Finding the biaxial strain in the (0001) plane that gives GaAlAs2 (P3m1) its wanted volume per atom

We ask at which biaxial strain in the (0001) plane the volume per atom of GaAlAs2 (P3m1) reaches 25.214 Å³, within 0.070 Å³, and answer this with calculations using LAK in VASP. Runs are available at 0, +1.2, +2.4 and +3.6 % and at no other settings.

The first run, at 0 %, gives 23.746 Å³. The current result is too low, and stretching a crystal usually gives it more volume. The next run therefore uses +1.2 % and yields 24.226 Å³.

The two most recent runs define a straight line that meets the target at about +3.7 %. The run at +3.6 %, the nearest available setting, gives 25.207 Å³. This is within the tolerance of the target value, so the search ends.